Goal for Bi4Te3 (C2/m): find the share of Te replaced by Se at which its volume per atom reaches 33.1 Å³, within 0.2 Å³. We calculate this with PBE+D3(BJ) in VASP. The available settings are limited to 0, 16.7, 66.7, 83.3 and 100 %, and the answer must be sought among these.

First run at 0 %: 33.9 Å³.

Since the first run already used an extreme setting and its value was too high, the search can only move one way. 16.7 % is next and gives 33.2 Å³.

That is within the tolerance, so the search stops here after two runs.